Question: at which biaxial strain in the (001) plane does the strain normal to the plane of GeO2 (C222_1) reach 0.750 %, within 0.070 %? Calculations with PET-MAD-S 1.6 in UPET answer it. The calculations can be done at -2, -1, +1 and +2 % and at no other setting.

Start at +2 %. Result: -0.549 %.
Because a crystal that is stretched in a plane usually gets thinner across it and the current value is too low, the next setting to try is +1 %. This yields -0.312 %.
The last step went the right way but not far enough. The next run is at -1 %, further on. It gives 0.350 %.
From the last two runs, a straight line puts the target at about -2.2 %. At -2 % the value is 0.761 %.
The tolerance is met. The search stops here.

The following table gives each run in the order it was made.

```json
[
  {"strain (%)": 2, "normal strain (%)": -0.549},
  {"strain (%)": 1, "normal strain (%)": -0.312},
  {"strain (%)": -1, "normal strain (%)": 0.350},
  {"strain (%)": -2, "normal strain (%)": 0.761}
]
```